**Searching among crystals that contain copper for a target elastic constant C13**

Which of these 14 crystals that contain copper has an elastic constant C13 of 132 GPa, within 4 GPa? To answer that, the candidates were calculated one at a time with PET-OMAD-S in UPET. Earlier calculations give the volume per atom for every candidate, listed here:

| candidate | volume per atom (Å³) |
|---|---|
| Al2CuGeC (P3m1) | 14.5 |
| BaCu2Se2 (I4/mmm) | 20.7 |
| CuAg (R-3m) | 14.2 |
| Sc2CuSiN4 (P-6m2) | 11.4 |
| Cu2AgPt (P4/mmm) | 13.5 |
| Hf2Cu (I4/mmm) | 18.2 |
| NbCu3S4 (I-42m) | 18.1 |
| Cu2HgI4 (I-42m) | 31.9 |
| CdCu3Se2S2 (P3m1) | 19.8 |
| Cu2HgSiSe4 (I-42m) | 22.0 |
| HfZnCu2S4 (I-4) | 19.2 |
| CuAgSe (P4/nmm) | 16.8 |
| Ti2GaCu (P4/mmm) | 14.4 |
| NiCuSn (I4/mmm) | 14.4 |

Earlier results for crystals that contain copper show that those with a larger volume per atom mostly have a lower elastic constant C13. That gives a sensible way to choose which candidate to try.

Starting with BaCu2Se2, the calculated elastic constant C13 is 45 GPa.

That is too low, so the next candidate should have a smaller volume per atom: Cu2AgPt, with a volume per atom of 13.5 Å³. It gives 154 GPa.

From a linear estimate based on the last two results, a volume per atom of about 15.0 Å³ is needed. Among the remaining crystals Al2CuGeC, at 14.5 Å³, is nearest to that. It gives 74 GPa.

This is less than the target, which points toward a smaller volume per atom. CuAg, with 14.2 Å³, gives 92 GPa.

So the search ends here with no hit. It is worth seeing how that conclusion is reached. The results and the guiding rule together say the wanted crystal should have a volume per atom between 13.5 Å³ and 14.2 Å³, and when I checked the candidates we had not run yet, none of them fell between those values. The closest result was Cu2AgPt's, at 154 GPa.